**Selection of a crystal with a chosen volume per atom from crystals of space group Pmn2_1 that contain sulfur**

The goal is a crystal with a volume per atom of 26.05 Å³, within 0.60 Å³, from among 11 crystals of space group Pmn2_1 that contain sulfur. Each candidate is computed separately using LDA in CP2K. The candidates and their known mean atomic masses are listed here.

```
candidate  mean atomic mass (u)
GaCuS2                       49
HgSO4                        49
GaInS2                       62
CrCS                         32
Mg2TeS                       52
ZnAg2SnS4                    66
AgGaS2                       60
In2TeS                       97
Cd2SeS                       84
Cd2TeS                       96
GaInSeS                      74
```

For crystals of space group Pmn2_1 that contain sulfur, earlier results indicate that the volume per atom is mostly larger where the mean atomic mass is higher. This serves as a guide.

The search starts with ZnAg2SnS4, which gives 21.60 Å³. The value lies below the target. Next comes Cd2SeS, which has a higher mean atomic mass, namely 84 u, and gives 25.90 Å³. This is the crystal sought. The search ends after two runs.